# Searching crystals that contain aluminium for a target minimum direct gap

Among 13 crystals that contain aluminium, we look for a minimum direct gap of 2.698 eV within 0.100 eV, computing each candidate with PW91 in Quantum ESPRESSO. A relaxation with PBEsol precedes these calculations and fixes the structures. Each candidate comes with a known mean atomic mass, as listed here:

\begin{tabular}{lr}
\hline
candidate & mean atomic mass (u) \\
\hline
AlInAsP (R3m) & 62 \\
AlAs (Pa-3) & 51 \\
Al2GaP3 (Imm2) & 36 \\
AlAs (wurtzite) & 51 \\
ScAlGaN3 (P3m1) & 31 \\
AlGa2N3 (P3m1) & 35 \\
Al2GaAs3 (Imm2) & 58 \\
BaHfAl2O6 (P4/mmm) & 47 \\
ScAlN2 (P3m1) & 25 \\
ScAlIn2O6 (R3) & 40 \\
CaHfAl2O6 (P4/mmm) & 37 \\
AlN (wurtzite) & 20 \\
Al4BiSbP2 (Pmm2) & 63 \\
\hline
\end{tabular}

Among crystals that contain aluminium, a higher mean atomic mass has mostly gone together with a smaller minimum direct gap in earlier results, and the search makes use of this.

We start with Al2GaAs3. The calculation gives 1.384 eV. To raise the result, we pick ScAlIn2O6, whose mean atomic mass is lower at 40 u. The calculation gives 2.647 eV. This crystal matches the target of 2.698 eV, and the search stops after two runs.